At what share of Mo replaced by Nb does the lattice parameter a of Mo (bcc) reach 3.2296 Å, within 0.0070 Å? Calculations with PET-OMAD-S in UPET 0.3.1 answer this. Only 0, 25, 50, 75 and 100 % are open to calculation.

Start at 25 %. This gives 3.1605 Å.

That is too low. One run does not show which way to go, so we try 50 %. This gives 3.1940 Å.

A straight line through the last two runs reaches the target near 77 %. The nearest available setting is 75 %, which gives 3.2314 Å.

Close enough to the target of 3.2296 Å. The search ends after three runs.